We ask at which pressure the band gap of AlBN2 (Pmmn) reaches 2.99 eV, within 0.01 eV, and answer with LDA calculations in SIESTA. The structures come from a prior relaxation with rev-vdW-DF2. Runs are available at 0, 1.5, 3 and 6 GPa and at no other setting.

At 0 GPa, the first calculation yields 3.28 eV. The opening run at the edge of the range returns a value above the target. That leaves settings on one side only, and 3 GPa comes next, with a result of 3.22 eV. Since the last step goes the right way but stops short, we move on to 6 GPa and get 2.99 eV. The run at 6 GPa gives 2.99 eV, which meets the target of 2.99 eV. The search takes three runs.